The aim was a density of 4.455 g/cm³ for Al4GaInSb6 (P3m1), within 0.010 g/cm³, by adjusting the biaxial strain in the (0001) plane. All runs were PET-OMat-S calculations in UPET 0.3.1. Bear in mind that the only settings available for runs are -0.8, 0, +0.8 and +1.6 %.

The first run, at 0 %, gave 4.540 g/cm³. Because stretching a crystal usually lowers its density, a value that is too high tells you which side of the range to search. I therefore went to +0.8 % and got 4.486 g/cm³. Going by a straight line through the two most recent runs, the target should lie near +1.26 %. I used the nearest available setting, +1.6 %, which gave 4.433 g/cm³. So the search ends without a match. The target, 4.455 g/cm³, falls between the results for the neighbouring settings +0.8 % and +1.6 %, and neither is within the tolerance. The closest result is 4.433 g/cm³, for +1.6 %. On a straight line between the two, the target would be met at about +1.27 %.